At which strain along [100] under uniaxial stress does the mean nearest-neighbour distance of PdPt3Si3Ge (Pm) reach 2.4135 Å, within 0.0009 Å? LDA calculations in GPAW answer this. Only -2, -1, 0, +1 and +2 % are available as settings for the runs.

We begin with 0 %. The result is 2.4207 Å.

The current result is too high. We use the fact that stretching a crystal usually moves its atoms apart and choose -1 % as the next setting. This run gives 2.4161 Å.

A linear estimate puts the target at about -1.6 %. The closest available setting is -2 %, which yields 2.4117 Å.

We find no setting that satisfies the tolerance. The target 2.4135 Å falls between the results of the adjacent settings -2 % and -1 %. The nearer one is -2 %, at 2.4117 Å, and a straight line through both results crosses the target at about -1.6 %.